We look for a crystal with a band gap of 0.478 eV, within 0.100 eV, among 15 crystals of space group R3, calculating one candidate after another with PBEsol in FLEUR. Before any of these values were calculated, the structures were relaxed using PBE. Each candidate comes with a known mean atomic mass, listed here:

```
candidate   mean atomic mass (u)
Co3PdSi4                    49.4
Al3InO6                     29.2
Hf3W3BiSb                  177.2
LuAl2GaO6                   39.5
Ni4Si3Ge                    49.0
LuTaPb2O6                   86.6
Pd4Te3S5                    80.7
GaIn3O6                     51.0
LuAlGa2O6                   43.7
Li2GeTeO6                   31.0
Al2GaInSe6                  71.2
Al3Co4Si                    43.1
ScGaBi2O6                   62.9
AlIn3O6                     46.7
NiAuSn2                    123.3
```

Earlier results for crystals of space group R3 show that those with a higher mean atomic mass mostly have a smaller band gap, which helps to guide the choice. For ScGaBi2O6, the first crystal calculated, the band gap is 2.963 eV. That is too high, so the next candidate should have a higher mean atomic mass: NiAuSn2, with 123.3 u. It gives 0.000 eV. That is too low, so the next candidate should have a lower mean atomic mass: LuTaPb2O6, with 86.6 u. It gives 1.738 eV. So the search stops short. Taken together with the rule that has guided it, the results so far place the wanted mean atomic mass between 86.6 u and 123.3 u, and not one of the candidates left to try lies there. Of everything calculated, NiAuSn2 came nearest, with 0.000 eV.